## On the work function of films with (100) faces that contain platinum and the search for a target value

Among 13 films with (100) faces that contain platinum, we seek one with a work function of 4.462 eV within 0.040 eV. The work function is calculated for one candidate at a time with PBE in SIESTA 5.4.2.

Earlier calculations provide the mean nearest-neighbour distance for every candidate, as summarised in the following table.

<table>
<tr><th>candidate</th><th>crystal structure</th><th>film</th><th>mean nearest-neighbour distance (Å)</th></tr>
<tr><td>Cu6Pt(100)</td><td>C2/m</td><td>4.3 Å</td><td>2.52</td></tr>
<tr><td>VPt2(100)</td><td>Immm</td><td>9.6 Å</td><td>2.58</td></tr>
<tr><td>CoNi3PtRu(100)</td><td>–</td><td>13 Å, Ru at the surface</td><td>2.51</td></tr>
<tr><td>VPt3(100)</td><td>I4/mmm</td><td>5.8 Å</td><td>2.70</td></tr>
<tr><td>NiPtSiGe(100)</td><td>Pmn2_1</td><td>3.6 Å</td><td>2.40</td></tr>
<tr><td>ZrPtGe2(100)</td><td>Pmn2_1</td><td>8.2 Å</td><td>2.63</td></tr>
<tr><td>CoNi3PdPt(100)</td><td>–</td><td>13 Å, Pd at the surface</td><td>2.51</td></tr>
<tr><td>Rb2PtS2(100)</td><td>Immm</td><td>3.7 Å</td><td>2.64</td></tr>
<tr><td>NiPtSi2(100)</td><td>Pmn2_1</td><td>7.0 Å</td><td>2.33</td></tr>
<tr><td>Ni4PtSi2Ge(100)</td><td>–</td><td>9 Å, Pt at the surface</td><td>2.35</td></tr>
<tr><td>Pd3Pt3Te2S4(100)</td><td>–</td><td>9 Å, Te at the surface</td><td>2.38</td></tr>
<tr><td>CoNi3Pt2(100)</td><td>–</td><td>13 Å, Pt at the surface</td><td>2.53</td></tr>
<tr><td>AlCoNi3Pt(100)</td><td>–</td><td>13 Å, Al at the surface</td><td>2.50</td></tr>
</table>

As earlier results for films with (100) faces that contain platinum show, candidates whose mean nearest-neighbour distance is larger usually have a work function that is smaller. The search is steered by this trend.

The first candidate is ZrPtGe2(100), with a calculated work function of 3.942 eV. This result is too low, so a crystal with a smaller mean nearest-neighbour distance is chosen next: Cu6Pt(100), with a mean nearest-neighbour distance of 2.52 Å. It gives 4.494 eV. Accordingly, this is the crystal in question, and the search ends here.